For ScIn3O6 (R3), I searched for the biaxial strain in the (0001) plane that gives a volume per atom of 13.06 Å³ within 0.02 Å³, using PBE in VASP 6.6.1. The setting can only take the values -0.8, 0, +0.8 and +1.6 %.

Starting at −0.8 % gives 12.85 Å³. Current result: too low. Stretching a crystal usually gives it more volume, so the correction points one way, and +0.8 % is the next run. It gives 13.06 Å³. This meets the target within the tolerance. Total: two runs.